Target: a uniaxial stress of 8.01 GPa for LaLuIr6B4 (P6/mmm), within 0.60 GPa. Variable: strain along [0001] under uniaxial stress. Method: PBE in VASP 6.6.1. Runs are available only at -3, -1.5, +1.5 and +3 %.

Starting at −3 %, the calculation gives −4.33 GPa. Current result: too low. Because more stretching needs more tensile stress, the search moves to +1.5 %. Result: 4.01 GPa. By a linear estimate the target lies at about +3.7 %. The next run is at the nearest available setting, +3 %: 8.00 GPa. This is within tolerance. The search ends.